# Target bulk modulus for In4Sb3As (P-43m) and the share of In replaced by Al that gets there

For In4Sb3As (P-43m), at which share of In replaced by Al does the bulk modulus come to 50.96 GPa within 0.60 GPa? This is settled by MACE-MPA-0 calculations in MACE. Worth bearing in mind that runs are limited to 0, 25, 50, 75 and 100 %.

We begin at 25 %, which gives 45.62 GPa. As the value is too low and a single run gives no direction, the next run is at 50 %. It comes out at 48.23 GPa. By a linear estimate the target sits at about 76 %, so the next run is at the nearest available setting, 75 %. Result: 51.18 GPa. That is near enough to 50.96 GPa. Search finished after three runs.